At what biaxial strain in the (001) plane does the bulk modulus of TiMoN2 (Imm2) reach 358.31 GPa, to within 3.00 GPa? This is answered with a series of PBEsol calculations in Quantum ESPRESSO 7.5. The workflow supports runs at the following settings only: -2.4, -1.6, -0.8 and 0 %.

We start at 0 %, which gives 342.02 GPa.

With the first run at the limit of the range giving too low a value, the remaining settings all lie on one side of it. Of these, -0.8 % is taken next. The result is 360.30 GPa.

The run at -0.8 % gives 360.30 GPa, which is close enough to 358.31 GPa. In total, two runs were needed.